A target mean nearest-neighbour distance among crystals of space group P-3m1

We searched 10 crystals of space group P-3m1 for a mean nearest-neighbour distance of 2.7283 Å (tolerance 0.0300 Å), calculating one candidate after another with rSCAN in VASP 6.6.1. The mean atomic mass is already known for each candidate:

| candidate | mean atomic mass (u) |
|---|---|
| Ta2CN | 97 |
| Sc2InN3 | 41 |
| Ta2NbP3 | 91 |
| TaV | 116 |
| HfTa | 180 |
| Lu2O3 | 80 |
| Zr2HfO6 | 51 |
| NaLi2LaBi2 | 99 |
| Cd2HgF6 | 60 |
| MgTl2C2 | 91 |

Earlier results for crystals of space group P-3m1 suggest that the mean nearest-neighbour distance is mostly larger where the mean atomic mass is higher, and the search uses this as a guide.

The first candidate is Zr2HfO6, with a mean nearest-neighbour distance of 2.1838 Å. Too low. A higher mean atomic mass should help, so TaV (116 u) comes next, giving 2.6236 Å. Below the target, hence a higher mean atomic mass: HfTa, with 180 u, gives 3.0237 Å. No crystal was found. On the evidence gathered and the rule steering the search, the mean atomic mass ought to lie between 116 u and 180 u, and no untried candidate has a mean atomic mass in that range. The best result was TaV's, at 2.6236 Å.